This section looks for the thickness of a film with (11-20) faces at which BaSi2 (CdI2 type) has a mean nearest-neighbour distance of 2.782 Å. A deviation of 0.002 Å is allowed. The calculations use PBE in GPAW. We were limited to runs at 6.1, 8.2, 10.2 and 12.2 Å.

The first run, at 10.2 Å, gives 2.748 Å. This value is too low. One run does not show which way to go. So a second run is made at 12.2 Å. It gives 2.741 Å. The last step was in the wrong direction. The search turns around. The run at 8.2 Å gives 2.765 Å. The last step was in the right direction. More of the same change is needed. The run at 6.1 Å gives 2.781 Å. This result is within the tolerance of the target. The search ends here.